### A search over the share of Pt replaced by Pd for a target mean nearest-neighbour distance of Pt2SiGe (Pmc2_1)

The aim is to find the share of Pt replaced by Pd at which the mean nearest-neighbour distance of Pt2SiGe (Pmc2_1) equals 2.4820 Å to within 0.0020 Å. I use PBE calculations carried out with CP2K 2026.2. I could only run calculations at 0, 25, 50, 75 and 100 %, so the answer is restricted to these settings.

I start at 100 % and obtain 2.4875 Å. I began at an extreme of the setting range and obtained a value above the target. That left settings on one side only, and I continued with 75 %, which yielded 2.4814 Å. The result agrees with 2.4820 Å within the tolerance, which concluded the search. In total I made two runs.